Search over share of Se replaced by Te for a target mean nearest-neighbour distance in GeSnSe4 (single layer)

For GeSnSe4 (single layer), the share of Se replaced by Te was sought at which the mean nearest-neighbour distance equalled 2.72 Å to within 0.01 Å. All runs used PBE in SIESTA. The calculations could be set up at 0, 25, 50, 75 and 100 % and at no other settings.

The first run, at 100 %, gave 2.91 Å. Since the first run was already at the limit of the range and gave too high a value, the remaining settings all lay in one direction. 75 % was selected next. Result: 2.81 Å. A straight-line estimate through the last two results gave roughly 53 %. Rounded to the nearest available setting, 50 %, this yielded 2.76 Å. A straight line through the last two runs reached the target at about 30 %. The nearest available setting was 25 %, which gave 2.72 Å. This was within the tolerance, and the search ended after four runs.